A screen of films with (010) faces that contain germanium for a chosen work function

The aim was to identify which of 14 films with (010) faces that contain germanium had a work function of 4.55 eV within 0.06 eV. Candidates were calculated one after the other with PBE in GPAW 26.7.0. Values of the mean nearest-neighbour distance from earlier calculations were available for all candidates and are given below.

```
candidate      crystal structure                     film  mean nearest-neighbour distance (Å)
W2SiGe3(010)                Amm2                    9.4 Å                                 2.57
ZrGe(010)                   Pnma                    7.9 Å                                 2.66
W3Si5Ge(010)                Fmm2                    6.9 Å                                 2.53
BaScSiGe(010)               Amm2                    8.5 Å                                 2.75
YGe(010)                    Cmcm                    5.4 Å                                 2.89
TiGe2(010)                  Fddd                   10.8 Å                                 2.63
PdPtSiGe(010)             Pmc2_1                   12.3 Å                                 2.44
NiGe(010)                   Pnma                    3.5 Å                                 2.39
PtIrGe2(010)              Pmc2_1                   12.6 Å                                 2.47
Ni2PtGe3(010)                  –  10 Å, Pt at the surface                                 2.40
PtGe2(010)                  Pnnm                    6.3 Å                                 2.50
NiPtSiGe(010)             P2_1/m                    7.2 Å                                 2.33
W3Si4Ge2(010)               Fmm2                   20.8 Å                                 2.59
Ca2GeSn(010)                Amm2                    7.1 Å                                 2.91
```

The selection relied on a trend observed earlier for films with (010) faces that contain germanium: where the mean nearest-neighbour distance was larger, the work function was mostly smaller.

The first candidate was YGe(010), with a calculated work function of 2.66 eV. To raise the result, we selected Ni2PtGe3(010), whose mean nearest-neighbour distance of 2.40 Å was smaller, and obtained 4.86 eV. Drawing a straight line through the last two results gave an estimated mean nearest-neighbour distance of about 2.47 Å. The closest remaining candidate was PtIrGe2(010), with 2.47 Å, which gave 4.73 eV. A linear estimate based on the last two results gave a mean nearest-neighbour distance of about 2.57 Å. The candidate W2SiGe3(010), with 2.57 Å, was closest and resulted in 4.42 eV. The last two results, joined by a straight line, pointed to a mean nearest-neighbour distance of about 2.53 Å. Among those left, W3Si5Ge(010) was closest at 2.53 Å, and it gave 4.35 eV. Against the expected tendency, W3Si5Ge(010) gave a value further from the target. The mean nearest-neighbour distance was therefore not the only factor, and the search went on. As the result was too low, PtGe2(010) followed, with a smaller mean nearest-neighbour distance of 2.50 Å. It gave 4.57 eV. This value fell within the tolerance, so the crystal was accepted and the search was concluded.